Which of the crystals of three elements has the wanted bulk modulus

We're looking among 10 crystals of three elements for one with a bulk modulus of 44.3 GPa, give or take 6.0 GPa. Each candidate is calculated with MACE-MPA-0+D3(BJ) in MACE, one after the other.

Earlier calculations give us the formation energy for each candidate. They are collected here:

```
candidate        formation energy (eV/atom)
LuYO3 (R32)                          -3.829
MgZn5O6 (P31m)                       -1.789
YSc4N5 (R-3m)                        -2.040
Zn4TeSe3 (R3m)                       -0.592
CdPbI4 (P2/m)                        -0.925
Mg4Zn3O7 (R-3m)                      -2.332
Zr3Si3N8 (P-6)                       -1.180
InGeTe3 (R-3)                        -0.171
Al3AsP2 (I-4m2)                      -0.532
NbAlO4 (Pnc2)                        -2.916
```

Earlier results for crystals of three elements show that those with a higher formation energy mostly have a lower bulk modulus. That gives us a way to choose the next candidate.

The first candidate is Zr3Si3N8, which gives 114.2 GPa. Too high. We go to a higher formation energy and take InGeTe3, whose formation energy is -0.171 eV/atom. That gives 29.1 GPa. A linear estimate from the last two results points to a formation energy of roughly -0.351 eV/atom. So we take Al3AsP2, whose formation energy is -0.532 eV/atom, and get 99.4 GPa. We've now done three runs, and it's worth stepping back. The pattern in the results, together with the search rule, points to a formation energy between -0.532 eV/atom and -0.171 eV/atom. When we check the candidates we haven't run yet, none of them has a value there. So we stop here without a match, and the closest result remains 29.1 GPa for InGeTe3.